Here we want to know what strain along [0001] under uniaxial stress brings the minimum direct gap of K3Au3Sb2 (R-3m) to 1.118 eV, within a tolerance of 0.006 eV. Each step is a calculation with PW91 using SIESTA 5.4.2. The structures used here were relaxed beforehand with a different method, PBE. Keep in mind that runs can only be done at the following settings: -1.5, -0.75, 0, +0.75 and +1.5 %.

Starting at 0 %, the result is 1.161 eV. Too high so far. One run is not enough to tell the direction, so the next calculation is at −0.75 %, giving 1.132 eV. We are moving the right way but have not arrived. A run further on, at −1.5 %, gives 1.103 eV. Neighbouring settings −1.5 % and −0.75 % bracket the target of 1.118 eV, yet neither comes within the tolerance, so no setting works here. Of the two, −0.75 % comes closest, giving 1.132 eV. Drawing a straight line between the two results, we would reach the target at about −1.11 %.